Using PW91 in SIESTA, we looked for the strain along [111] under uniaxial stress at which the volume per atom of CaIn (CsCl type) comes to 28.76 Å³, allowing a deviation of 0.04 Å³. The available runs are restricted to -2, -1, 0, +1 and +2 %, and intermediate settings were not computed.

At 0 %, the starting point, the result is 29.21 Å³. The value so far is too high, and since stretching a crystal usually gives it more volume, the next run moved to -1 %, which gave 29.00 Å³. A straight line through the last two runs reaches the target at about -2.1 %. The nearest available setting is -2 %, which gives 28.78 Å³. That is close enough to the target, 28.76 Å³, and the search stops here after three runs.